The target for TiSi (Cmmm) is a density of 4.35 g/cm³, within 0.01 g/cm³. The setting to find is the biaxial strain in the (001) plane, and PBE calculations in VASP 6.6.1 are used for it. Keep in mind that runs are restricted to -1, 0, +1 and +2 %.

At 0 %, the result is 4.33 g/cm³. The value so far is too low. Since stretching a crystal usually lowers its density, the next setting to try is -1 %. It gives 4.38 g/cm³. No setting meets the target. -1 % and 0 % are neighbours, and 4.35 g/cm³ lies between their results, but neither is within the tolerance. The closest is 0 %, at 4.33 g/cm³. A straight line between the two reaches 4.35 g/cm³ at about -0.4 %.